The aim of this part was to find the strain along [001] under uniaxial stress at which the transverse strain of ZnSnAsP (I2_12_12_1) reached -0.369 %, within 0.050 %. To answer this, calculations were run with PBEsol in GPAW 26.7.0. Because runs were possible at -1.5, -0.75, +0.75 and +1.5 % only, the search was restricted to this set of settings.

The first run, at -1.5 %, gave 0.518 %.

At this point the value was too high. From physics, a crystal that is stretched in one direction usually shrinks across it. Following this, +0.75 % was run next and gave -0.251 %.

The direction was right but the step was too small. A run further on, at +1.5 %, gave -0.496 %.

No setting met the tolerance. Neighbouring settings +0.75 % and +1.5 % gave results on either side of -0.369 %, yet both were too far from it. Of the two, +0.75 % came closest with -0.251 %. Interpolating linearly between them gave an estimate of about +1.11 %.

The table below gives every run that was made, in the order in which it was done.

```
strain (%)	transverse strain (%)
-1.5	0.518
0.75	-0.251
1.5	-0.496
```